We seek the strain along [100] under uniaxial stress that brings the band gap of BaAgSeF (P4/nmm) to 1.116 eV. The tolerance is 0.004 eV. Calculations use PBEsol in FLEUR. Structural relaxation was done separately, with HSE06. Calculations are available only at 0, +1, +2 and +3 %.

The first run, at 0 %, gives 1.143 eV.

The search began at an end of the available settings. That result exceeds the target. The next candidate is +1 %, on the only side left. It yields 1.115 eV.

The target is reached at +1 %, with 1.115 eV. In total, we made two runs.

Interpolated, the setting for exactly 1.116 eV is about +0.96 %.